# Finding the thickness of a film with (100) faces at which Pt2Si (I4/mmm) reaches a target mean nearest-neighbour distance

The question is at which thickness of a film with (100) faces the mean nearest-neighbour distance of Pt2Si (I4/mmm) reaches 2.4597 Å, within 0.0010 Å. This can be answered with calculations using PBE in VASP 6.6.1. The set of settings is fixed at 4, 6, 7.9 and 9.9 Å, and runs outside that set are not possible.

I started at 4 Å, which gives 2.4324 Å. At an end of the range, the first value was too low. There is nothing further out to try, so the search steps inward to 7.9 Å, where the value is 2.4541 Å.

That moved in the right direction but not far enough. Going further, to 9.9 Å, gives 2.4599 Å. That is within tolerance of the target, so the search stops here.